Identifying a crystal with a target elastic constant C44 among crystals of the Cu3Au type

We sought, among 8 crystals of the Cu3Au type, a crystal with an elastic constant C44 of 60.74 GPa to within 2.00 GPa. Candidates were calculated one after another with PBEsol using SIESTA 5.4.2. For each candidate, the volume per atom is already available from earlier calculations and is given in the table below.

| candidate | volume per atom (Å³) |
|---|---|
| GaRu3 | 13.7 |
| LaGa3 | 21.3 |
| NiAu3 | 15.6 |
| CuPt3 | 14.2 |
| LaPb3 | 29.6 |
| LaGe3 | 21.2 |
| Mg3Pd | 18.1 |
| LaSn3 | 27.0 |

The choice of candidates was guided by earlier results for crystals of the Cu3Au type, in which a larger volume per atom mostly goes with a lower elastic constant C44.

The search started with CuPt3, whose elastic constant C44 comes out as 112.98 GPa. As the result exceeds the target, we turned to a crystal with a larger volume per atom, namely LaGa3 (21.3 Å³), which yields 40.51 GPa. Fitting a straight line to the last two points, the target corresponds to a volume per atom near 19.3 Å³. Mg3Pd, at 18.1 Å³, is the nearest candidate left and yields 58.57 GPa. With the value below the target, the search moved to NiAu3, a crystal with a smaller volume per atom (15.6 Å³), which gives 61.14 GPa. With the tolerance met, this crystal is identified as the one sought.